It was to be determined at which strain along [111] under uniaxial stress the volume per atom of LiZnP (half-Heusler) comes to 15.348 Å³ within 0.010 Å³. Calculations were performed with VASP 6.6.1 at the r2SCAN+rVV10 level. For this search, computations are limited to the settings -2.25, -1.5, -0.75 and 0 %.

A first calculation was made at -0.75 %, yielding 15.268 Å³.

So far the result is too low. It is known that stretching a crystal usually gives it more volume. Accordingly, 0 % is chosen as the next setting, and 15.343 Å³ is obtained.

This lies within the tolerance, and the search is ended.